Which biaxial strain in the (0001) plane brings Ba2LaTaO6 (R-3) to the wanted volume per atom

I searched for the biaxial strain in the (0001) plane at which the volume per atom of Ba2LaTaO6 (R-3) is 17.2 Å³, give or take 0.1 Å³, using PBE in GPAW. For the setting itself, the options are limited to 0, +1, +2 and +3 %.

First I tried 0 % and got 16.6 Å³. With the current value too low, and given that stretching a crystal usually gives it more volume, the sensible next step was +1 %. It produced 16.7 Å³. Right direction, not far enough. Going on to +2 % gave 16.9 Å³. A straight line through the last two runs reaches the target at about +3.5 %. The nearest setting available is +3 %, which gave 17.2 Å³. That was close enough, so the search ended after four runs.